At which biaxial strain in the (0001) plane does Al8Sb3AsP4 (R3m) reach a band gap of 1.23 eV, within 0.04 eV? I worked this out with HSE06 calculations in VASP. For the geometries, I used structures relaxed with PBEsol. Keep in mind that the calculations can only be done at -4.5, -3, -1.5 and 0 %.

First I tried −4.5 % and got 0.41 eV. After the first result came back too low at an end of the range, the search could only go one way. −1.5 % was next in line and returned 1.02 eV. The last two runs, joined by a straight line, point to roughly −0.5 %. I used 0 %, the closest available, and it gave 1.23 eV. Since that falls inside the tolerance, no further runs were needed. In total it took three runs.